Using PBEsol in Quantum ESPRESSO 7.5, I searched for the biaxial strain in the (110) plane at which the calculated density of Ba3Si4 (P4_2/mnm) equals 4.108 g/cm³ to within 0.006 g/cm³. Calculations can be carried out only at the following settings: -0.75, 0, +0.75 and +1.5 %.

My first run used 0 % and gave a value of 4.181 g/cm³. Given that stretching a crystal usually lowers its density, and that the value so far was too high, the appropriate next setting was +0.75 %. At this setting I found 4.144 g/cm³. A straight line through the last two runs reaches the target at about +1.48 %. The nearest available setting is +1.5 %, which gave 4.107 g/cm³. With this value inside the tolerance, I stopped the search after three runs in total.